### Finding the biaxial strain in the (11-20) plane for a set maximum atomic spin moment in MnSe (NiAs type)

Here, PBEsol calculations in VASP locate the biaxial strain in the (11-20) plane that gives MnSe (NiAs type) a maximum atomic spin moment of 3.686 μB to within 0.009 μB. Only the settings 0, +1.2, +2.4 and +3.6 % are available for this search.

The first run, at +3.6 %, gives 3.794 μB. The first result, from a setting at the end of the range, lies above the target. The remaining settings all lie on one side, and the search picks +1.2 % from them. This run returns 3.692 μB. With this result inside the tolerance, the search concludes after two runs.